**Biaxial strain in the (0001) plane as a control on the band gap of Zn2SeS (P3m1)**

Using LDA in CP2K 2026.2, we look for the biaxial strain in the (0001) plane that brings the band gap of Zn2SeS (P3m1) to 1.33 eV, allowing a tolerance of 0.01 eV. No settings other than 0, +1.5, +3 and +4.5 % were considered in the runs.

Starting at 0 %, the result is 1.38 eV. A value that is too high at the very end of the range leaves only one direction open. The search accordingly moves to +1.5 %, where the result is 1.36 eV.

The direction was correct, though the step was not large enough. At +3 %, further on, the value is 1.33 eV. This meets the target of 1.33 eV within the tolerance, which concludes the search after three runs.